**Screening crystals of space group R-3m that contain copper by elastic constant C11**

Using EAM in LAMMPS, we calculate the elastic constant C11 of 9 crystals of space group R-3m that contain copper one after the other until one of them comes within 5.00 GPa of 270.05 GPa. For each candidate, the mean nearest-neighbour distance from earlier calculations is listed here.

| candidate | mean nearest-neighbour distance (Å) |
|---|---|
| Al2Cu3Pt3 | 2.5263 |
| CuAg | 2.7433 |
| NiCu4 | 2.5375 |
| CoNi2Cu | 2.4972 |
| Fe5Cu3 | 2.5593 |
| Co3Cu | 2.5048 |
| AlCu2Ag | 2.6077 |
| Cu6Pt | 2.5511 |
| Al2Cu3Ag3 | 2.5944 |

In crystals of space group R-3m that contain copper, as earlier results show, the elastic constant C11 mostly decreases as the mean nearest-neighbour distance becomes larger. This served as our guide in the search.

1. We start with CuAg, which gives 175.01 GPa.
2. To bring the value up, we take AlCu2Ag, which has a smaller mean nearest-neighbour distance (2.6077 Å). This gives 136.08 GPa.
3. The result for AlCu2Ag moved away from the target, against the rule of thumb, so the mean nearest-neighbour distance is not all that counts. We continue the search. To bring the value up, we take CoNi2Cu, which has a smaller mean nearest-neighbour distance (2.4972 Å). This gives 287.29 GPa.
4. The next candidate is chosen with a straight line through the last two results, which meets the target at a mean nearest-neighbour distance of about 2.5098 Å. This is closest to Co3Cu (2.5048 Å), which gives 267.45 GPa.

This crystal therefore meets the requirement, which completes the search after four runs.